Which of 9 sheets that contain hafnium has an ionisation energy of 5.70 eV, within 0.03 eV? To find out, we calculate the ionisation energy with PBE+D3(BJ) in the unnamed plane-wave code, one candidate at a time.

Earlier calculations already give the mean nearest-neighbour distance of each candidate, as listed in the following table.

<table>
<tr><th>candidate</th><th>form</th><th>mean nearest-neighbour distance (Å)</th></tr>
<tr><td>Hf4Se3S5</td><td>3 layers</td><td>2.5682</td></tr>
<tr><td>HfSn2SeS5</td><td>single layer</td><td>2.5691</td></tr>
<tr><td>HfSeS</td><td>2 layers</td><td>2.5859</td></tr>
<tr><td>Hf3TiSe8</td><td>single layer</td><td>2.6259</td></tr>
<tr><td>HfBrN</td><td>2 layers</td><td>2.3330</td></tr>
<tr><td>ZrHfS4</td><td>3 layers</td><td>2.5442</td></tr>
<tr><td>ZrHf2S6</td><td>2 layers</td><td>2.5437</td></tr>
<tr><td>ZrHf2TiS8</td><td>single layer</td><td>2.4974</td></tr>
<tr><td>HfS2</td><td>single layer</td><td>2.5465</td></tr>
</table>

Among sheets that contain hafnium, earlier results show that the ionisation energy is mostly lower when the mean nearest-neighbour distance is larger. This guided which candidate we tried. The calculation for HfBrN, the first candidate, gives 6.09 eV. Since we are above the target, we look for a larger mean nearest-neighbour distance. For ZrHf2S6 it is 2.5437 Å, and the result is 6.34 eV. The result for ZrHf2S6 does not fit the rule of thumb, since it lies further from the target than before. More than the mean nearest-neighbour distance must play a part, so we keep searching. We need to bring the value down, so the next crystal should have a larger mean nearest-neighbour distance. We pick Hf3TiSe8 (2.6259 Å) and get 5.29 eV. A straight line through the last two results puts the target at a mean nearest-neighbour distance of about 2.5938 Å. Of the candidates left, HfSeS comes nearest, with 2.5859 Å, and it gives 5.70 eV. With this result the crystal meets the requirement, and the search stops.